### Selecting a crystal with a target formation energy from crystals of three elements

We searched 11 crystals of three elements for a crystal whose formation energy equals -0.91 eV/atom to within 0.06 eV/atom, calculating one candidate at a time with PBE in VASP 6.6.1. The table below lists the mean atomic mass, known in advance for each candidate.

| candidate | structure | mean atomic mass (u) |
|---|---|---|
| Lu2CdS4 | spinel | 84 |
| Y2Zr3Al3 | Amm2 | 67 |
| CrInO3 | R3c | 43 |
| In2SbAs | Pmn2_1 | 107 |
| DyCr6Ge6 | P6/mmm | 70 |
| TbNi4B | P6/mmm | 67 |
| Ti3Ni5P4 | Pm | 47 |
| Ga5Sb2As3 | R3m | 82 |
| Cr9FeB6 | I4/m | 37 |
| Co3Re4B4 | P4/mbm | 88 |
| YScO3 | P3m1 | 36 |

Candidates were selected using the trend found earlier for crystals of three elements: a higher mean atomic mass mostly came with a higher formation energy.

For YScO3, the first crystal calculated, the result was -3.47 eV/atom.

The next candidate, Co3Re4B4, was chosen for its higher mean atomic mass of 88 u, because the previous value was too low. It gave -0.24 eV/atom.

A linear estimate from the two most recent results put the target near a mean atomic mass of 77 u. The closest remaining candidate was Ga5Sb2As3, with 82 u, which yielded -0.24 eV/atom.

As the last result was too high, the search moved to a lower mean atomic mass and took Y2Zr3Al3 (67 u), giving -0.12 eV/atom.

The rule of thumb failed for Y2Zr3Al3, whose result lay further from the target. The mean atomic mass alone was therefore not decisive, and the search went on. Since the value exceeded the target, the next candidate had a lower mean atomic mass. This was Ti3Ni5P4 (47 u), which gave -0.93 eV/atom.

With this result, the crystal that was looked for had been found.